This entry searches 9 films that contain arsenic for an electron affinity of 4.676 eV, allowing a deviation of 0.040 eV. Each candidate is calculated separately with PBEsol in VASP.

Listed below is the band gap of each candidate, as found in earlier calculations.

| candidate | crystal structure | film | band gap (eV) |
|---|---|---|---|
| GaInAs2(010) | Cm | 6.2 Å | 0.27 |
| AlGa2In2As5(100) | Imm2 | 8.2 Å | 0.88 |
| Al4SbAs3(010) | Cm | 4.1 Å | 1.71 |
| CaCdAsBr(11-20) | P-6m2 | 9.6 Å | 1.50 |
| In5As2P3(11-20) | R3m | 8.4 Å | 1.09 |
| AlGaAsN(11-20) | P3m1 | 7.0 Å | 0.92 |
| AlIn4As3P2(100) | I-4m2 | 4.2 Å | 1.58 |
| CdGeAs2(110) | I-42d | 6.3 Å | 0.32 |
| GaAs(110) | zinc blende | 12.1 Å | 0.80 |

The choice follows a trend seen in earlier results for films that contain arsenic, in which a larger band gap mostly goes with a smaller electron affinity.

AlGaAsN(11-20) is calculated first and gives 3.986 eV.

This is too low, so a crystal with a smaller band gap is taken next: GaInAs2(010), whose band gap is 0.27 eV. It gives 4.688 eV.

This crystal therefore meets the requirement, and the search ends.